Determination of the share of Cu replaced by Ag that yields a prescribed mean nearest-neighbour distance in CuSn (NiAs type)

Calculations with r2SCAN in the unnamed code are used to find the share of Cu replaced by Ag for which CuSn (NiAs type) attains a mean nearest-neighbour distance of 2.730 Å, to within 0.004 Å. The settings considered here are restricted to 0, 33.3, 66.7, 83.3 and 100 %.

At 0 %, a value of 2.602 Å is obtained. The first calculation used the setting at one end of the range and gave a value below the target. The search was accordingly restricted to the remaining side, where 33.3 % yielded 2.623 Å. Since the target was approached but not reached, the setting is moved further, to 66.7 %, resulting in 2.727 Å. With this value, the target of 2.730 Å is met within the tolerance, so the search was ended after three runs.

In the table below, the runs are reproduced in the order in which they were made.

```
share replaced (%)  mean nearest-neighbour distance (Å)
0                                                 2.602
33.3                                              2.623
66.7                                              2.727
```